## Finding the pressure at which Pd2GeBi (Cm) reaches a chosen density

This part asks at which pressure the density of Pd2GeBi (Cm) comes to 11.025 g/cm³, with a tolerance of 0.040 g/cm³. To answer this, calculations were run with PBE in VASP 6.6.1. No settings other than 0, 2.5, 5 and 7.5 GPa can be used in the calculations.

At 0 GPa, the first calculation gives 10.549 g/cm³. Because pressure raises the density, and the value at this point is too low, it makes sense to move to 5 GPa. This run gave 11.038 g/cm³. The target of 11.025 g/cm³ is reached at 5 GPa, where the value is 11.038 g/cm³. This needed two runs.